### Finding a crystal with a target volume per atom among crystals that contain cadmium

Among 14 crystals that contain cadmium, which has a volume per atom of 23.24 Å³, within 0.40 Å³? To find out, we calculated the volume per atom of one candidate at a time with r2SCAN in VASP 6.6.1. The table below lists the mean atomic mass of each candidate, which is already known.

| candidate | mean atomic mass (u) |
|---|---|
| CdPb3S4 (Pm-3m) | 107.8 |
| ZnCd2TeSe2 (P3m1) | 96.0 |
| CdBiS2Br (C2/m) | 93.1 |
| Cd3TeSe2 (P2/m) | 103.8 |
| CdSbS2Br (C2/m) | 75.6 |
| Cd4TeSeS2 (Pmmm) | 90.0 |
| Cd3BiSbAs2 (P-6m2) | 116.8 |
| Cd2Bi2S4IBr (Cm) | 97.8 |
| Mg2ZnCd3Se6 (P2/m) | 77.1 |
| Mg2CdAg (Heusler) | 67.2 |
| Mg3ZnCd2Se3S3 (Cm) | 58.0 |
| Cd3Hg3SeS5 (P3m1) | 98.2 |
| ZnCdO2 (R-3m) | 52.4 |
| HgCdSe2 (P4/mmm) | 117.7 |

For crystals that contain cadmium, earlier results indicate that the volume per atom is mostly larger where the mean atomic mass is higher. The choice of candidates follows this trend.

Starting with Cd3BiSbAs2, we obtain a volume per atom of 34.06 Å³.

Too high a value calls for a lower mean atomic mass. The next candidate is Mg2ZnCd3Se6, at 77.1 u, and it gives 22.17 Å³.

The value lies below the target. A crystal with a higher mean atomic mass is therefore next: Cd4TeSeS2, whose mean atomic mass is 90.0 u. It gives 23.12 Å³.

The search is complete: this is the crystal being looked for.